For Si3SnO8 (C2), the share of Si replaced by Ge is sought at which the lattice parameter a equals 6.9965 Å to within 0.0100 Å. The lattice parameter a is calculated with PBEsol using the unnamed plane-wave code. No settings other than 0, 33.3, 66.7 and 100 % could be computed in this series.

At 66.7 %, the result was 7.0529 Å. As the value is too high and the direction is not yet known, a second point was calculated at 100 %. The result was 6.9913 Å. The result agrees with the target of 6.9965 Å within the tolerance, so no further runs are needed. The search took two runs.